Searching over the share of Sr replaced by Ca for a wanted lattice parameter a of Sr6GeSnO2 (P4/mmm)

The task is to find the share of Sr replaced by Ca at which Sr6GeSnO2 (P4/mmm) has a lattice parameter a of 7.04 Å. A deviation of 0.02 Å is allowed. Each run uses PBEsol in the unnamed code. The calculations can be done only at 0, 16.7, 66.7, 83.3 and 100 %.

The first run is at 83.3 %. It gives 6.79 Å.

This value is too low. One run does not show which way to go. So we make a second run at 16.7 %. It gives 7.04 Å.

The tolerance is met. The search took two runs in total.